The question addressed here is at which strain along [110] under uniaxial stress the volume per atom of LuGa5Co (P4/mmm) comes to 16.322 Å³, allowing a deviation of 0.010 Å³. Calculations with r2SCAN, run in VASP 6.6.1, are used to answer it. The settings available for runs are -1.6, -0.8, 0, +0.8 and +1.6 %, and each run uses exactly one of them.

The first run, at 0 %, gives 16.389 Å³. The result up to here was too high. Given that stretching a crystal usually gives it more volume, the appropriate next setting was -1.6 %, and it gave 16.265 Å³. From a straight line through the previous two points, the target should lie at about -0.86 %. The run at -0.8 %, the closest setting available, returns 16.328 Å³. The result falls within the tolerance around the target 16.322 Å³, which ended the search after three runs.